Which shear strain between [110] and [001] brings the minimum direct gap of InP (zinc blende) to 0.327 eV, give or take 0.006 eV? The calculations below, done with PBE in FLEUR, settle it. Runs were only possible at 0, +1.2, +2.4 and +3.6 %, so the answer is limited to those points.

A first run at +1.2 % yields 0.406 eV.

Since the value is too high and a single point gives no direction, I tried +2.4 % next, which gives 0.369 eV.

Linearly, the last two runs point to about +3.8 %. I used +3.6 %, the nearest setting, and got 0.330 eV.

That is within tolerance of the target, so the search stops here.